Target: an elastic constant C11 of 636.9 GPa within 20.0 GPa, among 13 crystals that contain tantalum. Each candidate was calculated individually with r2SCAN using the unnamed code.

The volume per atom of each candidate, taken from earlier calculations, is listed below.

| candidate | volume per atom (Å³) |
|---|---|
| TaAlNiCu (P4mm) | 13.313 |
| TaPt4 (I4/m) | 15.580 |
| TaAlCoNi (P4mm) | 12.689 |
| TaO (Pm-3m) | 12.423 |
| TaWC2 (P4/mmm) | 10.732 |
| Ti2TaW (Heusler) | 16.552 |
| TaAl5CuW (P4/mmm) | 14.934 |
| Ta2NbC3 (P-3m1) | 11.157 |
| Zr2TaNbN4 (P-6m2) | 11.265 |
| Zr2TaC2N (P3m1) | 12.121 |
| Rb2KTaNb2O9 (P3m1) | 13.324 |
| TaNbMo2 (Heusler) | 16.654 |
| TaPO5 (P4/nmm) | 11.891 |

Within crystals that contain tantalum, earlier results link a larger volume per atom to a lower elastic constant C11 in most cases. The candidates were chosen on this basis. The first candidate is TaNbMo2, with an elastic constant C11 of 398.9 GPa. The result is too low. The next candidate, Rb2KTaNb2O9, has a smaller volume per atom (13.324 Å³) and gives 229.9 GPa. Rb2KTaNb2O9 moved the result away from the target. The volume per atom thus does not fully govern the outcome, and the search was continued. To raise the result, a candidate with a smaller volume per atom was selected: TaWC2, with 10.732 Å³. It gives 631.1 GPa. This crystal meets the criterion, and the search stops here.